The aim is to find the pressure at which Li4MgZnSiGeO8 (Pm) attains a lattice parameter c of 5.262 Å, to within 0.006 Å. Calculations with r2SCAN+D3(BJ) in the unnamed plane-wave code provide the answer. Only the settings 0, 1.5, 3, 4.5 and 6 GPa enter the calculations, so the answer must come from among them.

We begin at 0 GPa and obtain 5.384 Å. The current result is too high, and pressure usually shortens the lattice parameters. The next run therefore uses 1.5 GPa and yields 5.350 Å.

The two most recent runs define a straight line that meets the target at about 5.4 GPa. The run at 6 GPa, the nearest available setting, gives 5.260 Å. This is within the tolerance of the target value, so the search ends.